# Screening crystals that contain nitrogen by minimum direct gap

The search covers 11 crystals that contain nitrogen and seeks a minimum direct gap of 0.80 eV, within 0.08 eV. Each step is one r2SCAN calculation in VASP 6.6.1. The geometries come from a prior relaxation with PBEsol.

Each candidate's mean atomic mass, known in advance, is given below.

```
candidate,structure,mean atomic mass (u)
Sc2Al2GaN5,R-3m,28.4
ZrZnAl2N4,Pm,33.3
SiGe3Sn2N8,C2/m,42.5
AlGaInN3,C2/m,42.3
TaNbN2,Imm2,75.5
As4N3F3,C2/m,39.9
InB2PN2,Cm,32.6
AlGa5N6,R3,38.3
Sc3Si6N11,P4bm,22.9
YScIn2N4,R-3m,52.4
YAlN2,Pm,36.0
```

In earlier results for crystals that contain nitrogen, mean atomic masses and minimum direct gaps mostly move in opposite directions. A higher mean atomic mass thus suggests a smaller minimum direct gap.

YScIn2N4 is calculated first and gives 1.81 eV.

Too high, so next a crystal with a higher mean atomic mass: TaNbN2, at 75.5 u. It gives 0.80 eV.

After two runs, TaNbN2 meets the target with 0.80 eV.